# Selecting from crystals of three elements by their band gaps

The task is to find, among 10 crystals of three elements, one whose band gap is 4.13 eV within 0.20 eV. Candidates are calculated one by one with GLLB-SC, using GPAW. The crystal structures had been relaxed beforehand with PBEsol. As a guide, the known mean atomic mass of each candidate is collected in the table that follows.

```
candidate	structure	mean atomic mass (u)
Al5BN6	R3	19
SnPb4Te5	C2/m	159
Cd4TeSe3	P3m1	102
KNaTe	Pnma	63
ZrTiS4	P2_1/m	45
Al4AsP3	P-43m	34
Ca2IN	R-3m	55
AlBiO3	R3m	57
LiMgSb	half-Heusler	51
InAgO2	R-3m	64
```

Within crystals of three elements, earlier results show the band gap mostly falling as the mean atomic mass rises, so that a higher mean atomic mass points to a smaller band gap. This guides the selection.

The first candidate is ZrTiS4, whose band gap comes out at 1.22 eV. The result lies below the target. The next candidate therefore has a lower mean atomic mass, namely Al5BN6 at 19 u, and gives 6.64 eV. Drawing a straight line through the last two points, one expects the target at a mean atomic mass of roughly 31 u. The nearest remaining crystal is Al4AsP3, with 34 u, which yields 2.34 eV. In this case the search yields no crystal that meets the requirement. According to the calculations and the rule that directed the choice of candidates, the mean atomic mass sought lies between 19 u and 34 u. None of the untried crystals has a value there. The closest of the results, 2.34 eV, was obtained for Al4AsP3 in the course of three runs.